Which of 13 crystals that contain yttrium has a maximum zone-centre phonon frequency without LO shift of 551.9 cm⁻¹, within 20.0 cm⁻¹? We calculate the maximum zone-centre phonon frequency without LO shift with PBEsol in the unnamed plane-wave code, one candidate at a time.

The table lists the bulk modulus of every candidate, taken from earlier calculations.

```
candidate	bulk modulus (GPa)
La3YO (Pm-3m)	58
YN (P6_3/mmc)	139
YAl2GaN4 (Pm)	164
YSe (rock salt)	88
Y2S3 (P-3m1)	73
La4Y2O9 (R3)	128
Y2Si2S7 (C2/m)	51
YScSi2O7 (C2)	150
YSc4InN6 (Cm)	196
LiYS2 (I-42d)	33
BaYSe2F (P4/mmm)	60
LuYTa2O8 (C2)	168
YGaIn2O6 (P-6m2)	156
```

Among crystals that contain yttrium, earlier results show that a higher bulk modulus mostly goes with a higher maximum zone-centre phonon frequency without LO shift. This guides the choice.

1. The first candidate is Y2Si2S7, with a maximum zone-centre phonon frequency without LO shift of 526.8 cm⁻¹.
2. The result falls short of the target. We move to a higher bulk modulus and pick La3YO (58 GPa), which gives 292.1 cm⁻¹.
3. For La3YO, the value moves the wrong way. The bulk modulus alone does not settle the outcome. Since the value is too low, we choose La4Y2O9, whose bulk modulus is higher at 128 GPa. Its result is 542.4 cm⁻¹.

The candidate La4Y2O9 meets the target with 542.4 cm⁻¹, after three runs.